### Screening crystals of space group P3m1 that contain bismuth for a target density of states near the Fermi level

Which of 11 crystals of space group P3m1 that contain bismuth has a density of states near the Fermi level of 0.43 states/eV per atom within 0.01 states/eV per atom? The density of states near the Fermi level is calculated with PBEsol in VASP, one candidate at a time.

Earlier calculations give the following values of volume per atom for the candidates.

```
candidate,volume per atom (Å³)
CuAgPdBi,18.39
Mn3Cu3BiSb2,18.36
Ga2InBi3,33.77
BeGeBi2,27.51
Ga2InBiP2,25.43
AlBBiAs,20.14
AlIn2Bi3,35.85
ZnInNiBi,19.85
AuPdSnBi,22.33
CuPdSnBi,20.30
MgGeBiN,21.42
```

Among crystals of space group P3m1 that contain bismuth, a larger volume per atom has mostly gone with a lower density of states near the Fermi level in earlier results. The choice is guided by this.

1. The search begins with Mn3Cu3BiSb2, with a density of states near the Fermi level of 0.52 states/eV per atom.
2. Too high. The next candidate has a larger volume per atom: AuPdSnBi, at 22.33 Å³, gives 0.42 states/eV per atom.

This is the crystal sought, and the search ends.